Here we want to know what biaxial strain in the (0001) plane brings the effective hole mass of Sc2GaInO6 (P-3m1) to 0.64 mₑ, within a tolerance of 0.01 mₑ. Each step is a calculation with PBEsol using Quantum ESPRESSO. Keep in mind that runs can only be done at the following settings: -1.6, -0.8, 0, +0.8 and +1.6 %.

As a first run, we take 0 %. This gives 0.69 mₑ.

That is too high. With only one run, we do not yet know which way to go, so a second run is made at +1.6 %. It gives 0.64 mₑ.

Here the result matches the target of 0.64 mₑ within the tolerance, and the search ends.